Finding the shear strain between [11-20] and [0001] that sets the mean nearest-neighbour distance of LuMg6Sc (P-6m2)

Here the shear strain between [11-20] and [0001] is varied until the mean nearest-neighbour distance of LuMg6Sc (P-6m2) lies within 0.01 Å of 3.13 Å. Every run uses PET-OMAD-S and the program UPET. Only the settings 0, +1.8, +3.6 and +5.4 % can be computed. Intermediate values are not available.

The opening run is made at 0 %, and it returns 3.16 Å.

The opening run, at an extreme setting, gave too high a value. That leaves settings on a single side. Next is +3.6 %, with a result of 3.11 Å.

Drawing a straight line through the two most recent results, we expect the target near +2.2 %. We therefore run at +1.8 %, the closest setting to hand, and obtain 3.13 Å.

This meets the target of 3.13 Å within the tolerance, and the search ends after three runs.

Below, the runs just described are set out in the order in which they were carried out.

```
strain (%)  mean nearest-neighbour distance (Å)
0                                          3.16
3.6                                        3.11
1.8                                        3.13
```